The question addressed here is at which strain along [001] under uniaxial stress the transverse strain of Ga3SbAs2 (Cm) reaches −0.32 %, within 0.04 %. It is answered by PET-OMat-S calculations in UPET 0.3.1. Runs can be performed at -1.6, -0.8, +0.8 and +1.6 % and at no other settings.

The search begins at −1.6 %, where the value is 0.38 %. The current value is too high. It is known that a crystal that is stretched in one direction usually shrinks across it. The search therefore moves to +0.8 %, which yields −0.17 %. From a linear estimate based on the last two runs, the target lies at about +1.45 %. The next run is therefore made at +1.6 %, the nearest available setting, and gives −0.35 %. The target is reached at +1.6 %, where the value is −0.35 %. In total, three runs were required.